Finding a wanted bulk modulus among crystals that contain bismuth

In this section I look among 10 crystals that contain bismuth for one whose bulk modulus is 151.49 GPa, to within 5.00 GPa. Each candidate was calculated in turn with HSE06, using VASP 6.6.1. For each candidate I already have the volume per atom from previous calculations, which the following table lists.

| candidate | volume per atom (Å³) |
|---|---|
| YBiO3 (P-3m1) | 14.346 |
| GaBiSO6 (P312) | 11.185 |
| YBiO3 (P3m1) | 14.466 |
| GaBiSeO6 (P312) | 11.982 |
| GaWBiO6 (P312) | 12.716 |
| NbRuBi (half-Heusler) | 20.157 |
| Bi2O3 (P-3m1) | 15.207 |
| Li2Mg2BiAs (P-4m2) | 22.452 |
| GaBiTeO6 (P312) | 12.822 |
| NaBeBi (P6_3/mmc) | 24.695 |

To choose among the candidates, I rely on a trend seen in earlier results for crystals that contain bismuth: where the volume per atom is larger, the bulk modulus is mostly lower.

The first candidate is GaBiSeO6, with a bulk modulus of 159.23 GPa. As the value is too high, I went on to GaWBiO6, whose volume per atom of 12.716 Å³ is larger. The calculation gives 152.53 GPa. That matches the target of 151.49 GPa, and the search among the crystals is complete.